Tuning the uniaxial stress of MgZnO2 (R-3m) by strain along [1-100] under uniaxial stress

We searched for the strain along [1-100] under uniaxial stress that brought the uniaxial stress of MgZnO2 (R-3m) to 3.777 GPa, to within 0.400 GPa, using PBEsol calculations in VASP 6.6.1. Only a fixed set of settings was available for the simulations: -2, -1, +1 and +2 %.

The search began at -1 %, which gave -2.511 GPa. With the current value too low, the search drew on a basic fact: more stretching needs more tensile stress. Following it, the next run was made at +2 % and gave 4.575 GPa. Since -1 % and +2 % bracketed the target, +1 % was tried next and gave 2.366 GPa. Neither of the two neighbouring settings, +1 % and +2 %, gave a result within the tolerance, even though 3.777 GPa lay between their values. The best of them was +2 %, with 4.575 GPa. A straight line between the two results met the target at roughly +1.6 %.